Reaching a target volume per atom in Li2TaNbO6 (R3) by varying the biaxial strain in the (0001) plane

Which biaxial strain in the (0001) plane gives Li2TaNbO6 (R3) a volume per atom of 10.620 Å³, within 0.020 Å³? We find out by calculation with PBEsol in Quantum ESPRESSO. Runs are available only at 0, +0.8, +1.6 and +2.4 %.

We begin at 0 %. The result is 10.492 Å³. So far the value is too low. We know that stretching a crystal usually gives it more volume. The search therefore moves to +0.8 %. The result is 10.610 Å³. The target was 10.620 Å³. This result lies within the tolerance, so we stop after two runs.